# Finding the pressure that gives B2TeS2 (I4_1md) the wanted volume per atom

I searched for the pressure that gave B2TeS2 (I4_1md) a volume per atom of 16.4 Å³ within 0.1 Å³, calculating each setting with PBE in VASP. I was limited to runs at 0, 1.5, 3 and 4.5 GPa, so no intermediate settings were tried.

The starting point was 0 GPa, and the run there gave 17.1 Å³.

Since pressure lowers the volume per atom and the current value was too high, the next run went to 3 GPa. That run gave 16.4 Å³.

That was within the tolerance of the target, so the search stopped there.